**Search among crystals of space group R-3m that contain fluorine for a given band gap**

We search 11 crystals of space group R-3m that contain fluorine for a band gap of 6.411 eV, within 0.300 eV. One candidate is calculated at a time, with MS2 in VASP. The crystal structures were relaxed with PBEsol before these calculations.

For all candidates, the mean atomic mass is known in advance:

| candidate | mean atomic mass (u) |
|---|---|
| Na3Ag2F5 | 38.0 |
| InOF | 49.9 |
| Na3Li2F5 | 17.8 |
| K2Na3F5 | 24.2 |
| SnPbF4 | 67.0 |
| Ag4AsF | 87.6 |
| LuOF | 70.0 |
| YOF | 41.3 |
| SrSnF4 | 47.1 |
| LaOF | 58.0 |
| Co2PF | 42.0 |

Earlier results for crystals of space group R-3m that contain fluorine show that those with a higher mean atomic mass mostly have a smaller band gap. This guides the choice.

1. First we calculate LaOF. The band gap is 4.550 eV.
2. This is too low. So a crystal with a lower mean atomic mass is next: Co2PF, with 42.0 u. It gives 0.000 eV.
3. Co2PF goes the wrong way. The mean atomic mass alone does not decide the result. We continue. Since the result is below the target, I picked K2Na3F5, whose mean atomic mass is lower, at 24.2 u. It came out at 6.535 eV.

This crystal is the match. The search took three runs.